Goal: a refractive index of 2.2, within 0.1. Candidates: 10 crystals with the rock-salt structure. Method: r2SCAN+D3(BJ)-ATM in the unnamed code, one candidate per run. Here is the minimum direct gap for each candidate, taken from earlier calculations.

```
candidate  minimum direct gap (eV)
SrO                            3.9
MgS                            4.8
NaBr                           5.1
NaCl                           6.1
NaF                            7.4
NaI                            4.5
KF                             7.0
CaSe                           3.4
CaTe                           3.0
NaH                            5.3
```

In crystals with the rock-salt structure, minimum direct gap and refractive index mostly move in opposite directions: a larger minimum direct gap goes with a lower refractive index. Earlier results show this, and we use it here. The first candidate is NaI. Its refractive index comes out at 1.8. The result is below the target. Next: a crystal with a smaller minimum direct gap, namely CaTe (3.0 eV). Result: 2.4. A straight line through the last two results reaches the target at a minimum direct gap near 3.5 eV. The closest candidate still left is CaSe (3.4 eV), which gives 2.3. This crystal meets the target of 2.2. The search ends after three runs.